The study seeks the strain along [010] under uniaxial stress at which ZrHf2TaO8 (Amm2) has a volume per atom of 11.057 Å³, within 0.007 Å³. We run PET-OMat-S in UPET to find it. Runs are available at -4.5, -3, -1.5 and 0 % and at no other setting.

At -3 %, the first calculation yields 11.011 Å³. With the value too low, the study turns to the side that the physics favours, because stretching a crystal usually gives it more volume. It runs -1.5 % and obtains 11.059 Å³. With this the search reaches 11.057 Å³ within the tolerance and stops. Interpolation between the calculated points gives about -1.56 % for exactly 11.057 Å³.